Target: a minimum direct gap of 1.44 eV, within 0.05 eV, among 15 crystals that contain gallium. Each candidate is calculated in turn with LDA in GPAW with local orbitals. The geometries used here come from an earlier relaxation with PBE+D3(BJ). The candidates, with their known mean atomic mass:

```
candidate	structure	mean atomic mass (u)
GaSe	P-6m2	74.35
Al3Ga5S8	P3m1	42.88
GaSe	P6_3/mmc	74.35
GaInSe2	P-3m1	85.62
Al3Ga5Te8	P3m1	90.65
Ga4Te2SeS	Cm	80.64
LiGaBr4	Cmmm	66.05
Ga4Se3S	P3m1	68.48
GaInSe2	P-6m2	85.62
Ga2In6Se5S3	P3m1	82.46
GaInS2	P-6m2	62.17
GaS	P6_3/mmc	50.89
Ga3InSe2S2	P3m1	68.26
Al3Ga5Se8	P3m1	66.33
GaInSe2	P6_3mc	85.62
```

The choice was guided by earlier results for crystals that contain gallium: where the mean atomic mass is higher, the minimum direct gap is mostly smaller.

The first candidate is Ga2In6Se5S3, with a minimum direct gap of 0.25 eV. The value lies below the target. A lower mean atomic mass is therefore sought, and GaS, at 50.89 u, gives 1.41 eV. With this, a crystal matching the target of 1.44 eV is identified. The search ends here.